Searching crystals that contain scandium for a target effective hole mass

Using the unnamed code with PBE, we calculate the effective hole mass of 11 crystals that contain scandium, one at a time, looking for a value of 0.62 mₑ within 0.03 mₑ.

The following table gives the band gap for each candidate, as found in earlier calculations.

| candidate | structure | band gap (eV) |
|---|---|---|
| YSc2Ga2N5 | R3m | 0.9 |
| ScTaPb2O6 | Amm2 | 2.9 |
| Sc6AlGa3N10 | Amm2 | 0.4 |
| ScInN2 | P4/nmm | 0.6 |
| Sc2Al3BN6 | Cm | 2.6 |
| YScAl2O6 | P-3m1 | 3.8 |
| YSc5In2N8 | R3m | 0.7 |
| YScAlN3 | C2/c | 0.6 |
| Sc2AlGaInN5 | Cm | 1.7 |
| Cs2ScCuI6 | Fm-3m | 1.5 |
| ScAl3In2N6 | P3m1 | 0.8 |

To guide the choice, we rely on earlier results for crystals that contain scandium: where the band gap is larger, the effective hole mass is mostly larger as well. The search begins with ScInN2, for which the result is 0.51 mₑ. The value lies below the target, and the next choice is therefore ScAl3In2N6, with a larger band gap of 0.8 eV. Its result is 0.51 mₑ. Too low. A larger band gap should help, so YSc2Ga2N5 is next, with a band gap of 0.9 eV. It gives 0.64 mₑ. This is the crystal we were looking for, so the search stops here.